We search among 16 crystals of space group P2_1/c that contain oxygen for a crystal with a minimum direct gap of 0.823 eV, within 0.200 eV. We calculate the minimum direct gap for one candidate at a time with PBEsol in Quantum ESPRESSO 7.5. For each candidate, the formation energy is known from earlier calculations, as the following table shows.

```
candidate	formation energy (eV/atom)
WMoO6	-2.0421
HgPtO2	-0.4074
KLa2TaO6	-3.0959
CsHSO4	-1.6852
BaSnO2	-2.0445
LaTaO4	-3.3182
La2MgZrO6	-3.4027
Y2Si2O7	-3.3295
CuBO2	-1.5575
MgNb2O6	-2.7837
BaZrAl2O6	-3.0833
Ca2TaBiO6	-2.5286
CaLa2HfO6	-3.5006
HfSiO4	-3.0810
KAgO2	-0.6414
BaLa2HfO6	-3.3546
```

The choice of candidates follows a trend seen in earlier results for crystals of space group P2_1/c that contain oxygen. In these, a higher formation energy usually comes with a smaller minimum direct gap.

KLa2TaO6 comes first, with a calculated minimum direct gap of 4.139 eV. To bring the value down, we move to CuBO2, which has a higher formation energy (-1.5575 eV/atom). Its result is 1.646 eV. This is too high, so we turn to a crystal with a higher formation energy: KAgO2, with a formation energy of -0.6414 eV/atom, gives 0.840 eV. This crystal fulfils the criterion, which concludes the search.